Among 14 crystals of the Cu3Au type, the search is for a crystal with a longitudinal speed of sound of 3.1 km/s, within 0.1 km/s, and the candidates are taken one by one and calculated with PBE using VASP.

The mean nearest-neighbour distance of each candidate, known from earlier calculations, is listed in the following table.

| candidate | mean nearest-neighbour distance (Å) |
|---|---|
| Ir3Si | 2.7087 |
| HfIr3 | 2.8028 |
| Pd3Pt | 2.7883 |
| NiMo3 | 2.7391 |
| LuIn3 | 3.2648 |
| Cd3Mo | 3.0047 |
| SrCa3 | 3.9974 |
| FeIr3 | 2.7059 |
| ScAl3 | 2.9034 |
| Zn3Mo | 2.7353 |
| NbRu3 | 2.7524 |
| Co3Rh | 2.5622 |
| Al3Ag | 2.8832 |
| PdPt3 | 2.7982 |

Among crystals of the Cu3Au type, a larger mean nearest-neighbour distance has mostly gone together with a lower longitudinal speed of sound in earlier results, which provides a guide for the search.

Starting with HfIr3, the calculation gives a longitudinal speed of sound of 4.9 km/s. The result lies above the target, so the next candidate should have a larger mean nearest-neighbour distance. This is LuIn3, whose mean nearest-neighbour distance is 3.2648 Å, and it yields 3.1 km/s. The search therefore ends with this crystal, which matches the target of 3.1 km/s after two runs.